Setting the mean nearest-neighbour distance of MgSiO3 (C2/m) by adjusting the biaxial strain in the (100) plane

At what biaxial strain in the (100) plane does MgSiO3 (C2/m) reach a mean nearest-neighbour distance of 1.685 Å, to within 0.002 Å? Calculations with LDA in VASP answer this. We can run calculations at -3, -1.5, 0, +1.5 and +3 % and at no other settings.

The search begins with a run at -3 %, giving 1.674 Å.
The value so far is too low. Since stretching a crystal usually moves its atoms apart, the next run moves to 0 %, which gives 1.694 Å.
Drawing a straight line through the last two results puts the target at roughly -1.3 %. We therefore run at -1.5 %, the closest setting available, and get 1.684 Å.
This meets the target of 1.685 Å within the tolerance, so no further runs are needed.